### Setting the density of NbN (NiAs type) with the pressure: a worked example

Here is our question. At which pressure does the density of NbN (NiAs type) reach 8.25 g/cm³, within 0.02 g/cm³? We answer it with r2SCAN calculations in VASP. Only the following settings can be chosen for a run: 0, 5, 10, 15 and 20 GPa.

We begin at 0 GPa. The first run gives 8.14 g/cm³.

The current value is too low. Here the physics helps, since pressure raises the density. The next setting is therefore 10 GPa. It gives 8.37 g/cm³.

The last two runs define a straight line. That line hits the target near 4.8 GPa. We run at 5 GPa, the nearest setting, and obtain 8.26 g/cm³.

This is within the tolerance. So the search stops here.